The density of LiAg (CsCl type) as a function of the share of Li replaced by Ca

At which share of Li replaced by Ca does the density of LiAg (CsCl type) come to 5.92 g/cm³, within 0.06 g/cm³? This question is answered here with PBE calculations in the unnamed code. Only the settings 0, 33.3, 66.7 and 100 % were available for the runs.

A first run was made at 100 % and gave 4.77 g/cm³. A value below the target was obtained in the first run, which used a setting at one end of the range. The search is therefore continued on the one remaining side, with 33.3 %. The result is 5.18 g/cm³.

Because the last step was in the right direction but too small, 0 % was tried next, further along, and it gives 5.94 g/cm³. Since this result lies within the tolerance, the search was complete after three runs. If one interpolates between the runs, the value of exactly 5.92 g/cm³ would lie at about 0.9 %.